At which strain along [001] under uniaxial stress does the maximum zone-centre phonon frequency without LO shift of Cu3N (ReO3 type) come to 726.92 cm⁻¹, within 8.00 cm⁻¹? Runs with PBEsol in Quantum ESPRESSO 7.5 were made to find out. Runs were possible only at the following settings: -3.6, -2.4, -1.2 and 0 %.

The search began at 0 %, which gave 679.77 cm⁻¹. With the first run already at the end of the available settings and its result too low, only one side was left to search. The run at −1.2 % followed and gave 730.94 cm⁻¹. This was within the tolerance, and the search ended after two runs.